## Reaching a chosen mean nearest-neighbour distance in Zn2SeS (Pmn2_1) by adjusting the biaxial strain in the (010) plane

Using the unnamed code at the r2SCAN level, we search for the biaxial strain in the (010) plane that brings the mean nearest-neighbour distance of Zn2SeS (Pmn2_1) to 2.374 Å within 0.001 Å. Runs are available at -0.8, 0, +0.8 and +1.6 % and at no intermediate values.

At 0 %, the initial calculation yields 2.362 Å. The value so far is too low. Since stretching a crystal usually moves its atoms apart, the next run uses +0.8 % and gives 2.368 Å.

Following a straight line through the latest pair of runs points to roughly +1.60 %. The calculation at +1.6 % returns 2.374 Å. This value is within the tolerance, and the search stops here after three runs.